ScTaO4 (Cmc2_1): lattice parameter b as a function of pressure

The question is at which pressure the lattice parameter b of ScTaO4 (Cmc2_1) reaches 15.203 Å, within 0.050 Å. Calculations with PBEsol in VASP 6.6.1 answer it. Runs are available only at the following settings: 0, 5, 10 and 15 GPa.

The first run, at 0 GPa, gives 15.715 Å. The result up to now is too high. The relevant fact is that pressure usually shortens the lattice parameters. This points toward 10 GPa. At 10 GPa the value is 14.877 Å. The last two runs define a straight line. It meets the target at about 6.1 GPa. At 5 GPa, the nearest setting, the value is 15.206 Å. The tolerance is met. The search is complete after three runs.